The goal is to find the biaxial strain in the (001) plane that brings the maximum zone-centre phonon frequency without LO shift of K2S3 (Cmc2_1) to 461.2 cm⁻¹, with a tolerance of 0.3 cm⁻¹. Each run is an r2SCAN+D3(BJ)-ATM calculation in the unnamed code. You can only run the calculation at the following settings: -3, -1.5, 0, +1.5 and +3 %.

We start at 0 % and get 463.8 cm⁻¹. The value lies above the target, and one run alone does not show the direction. So we also calculate at −3 % and get 469.0 cm⁻¹. A straight line through the last two runs reaches the target at about +1.5 %. The nearest available setting is +1.5 %, which gives 461.9 cm⁻¹. We are closer now, but still short of the target. Going further to +3 % gives 460.2 cm⁻¹. The target of 461.2 cm⁻¹ sits between the results for +1.5 % and +3 %, but no setting lies between these two, and neither result is within the tolerance. The closest is +1.5 %, with 461.9 cm⁻¹. A straight line through both results hits the target at about +2.1 %.